Setting the lattice parameter b of ZrO2 (P2_1/c) by varying the share of Zr replaced by Ru

Our question concerns ZrO2 (P2_1/c): which share of Zr replaced by Ru yields a lattice parameter b of 5.1746 Å within 0.0070 Å? We proceed by running PBEsol calculations in the unnamed code. Calculations are available only at 0, 6.25, 12.5 and 25 %, so the answer has to be one of these settings.

At 12.5 %, the starting point, the result is 5.1508 Å. This is too low, and a single run does not tell us which way to move, so a second run is made at 25 %. It gives 5.0728 Å. Drawing a straight line through the last two results, we expect the target near 8.7 %. We therefore run at 6.25 %, the closest available setting, and obtain 5.1788 Å. Since this is within the tolerance of the target value, the search is complete after three runs.